Steering GaInSb2 (R3m) towards a target minimum optical phonon frequency through the pressure

At what pressure does the minimum optical phonon frequency of GaInSb2 (R3m) reach 24.9 cm⁻¹, to within 0.4 cm⁻¹? Calculations with PBEsol in VASP 6.6.1 answer the question. Only certain settings are open to the calculations here, namely 0, 1, 2 and 4 GPa.

The opening run is made at 0 GPa and returns 33.5 cm⁻¹. The search began at an extreme setting, and the result came out too high. That leaves settings on one side only. Trying 2 GPa next gives 29.4 cm⁻¹. On a straight line through the last two points, the target falls at about 4.2 GPa. The closest setting we can use is 4 GPa, and it yields 25.2 cm⁻¹. The result is within the tolerance, so the search finishes after three runs.

The full sequence of calculations, as described above, is set out in the table below.

| pressure (GPa) | min. optical phonon at Γ (cm⁻¹) |
|---|---|
| 0 | 33.5 |
| 2 | 29.4 |
| 4 | 25.2 |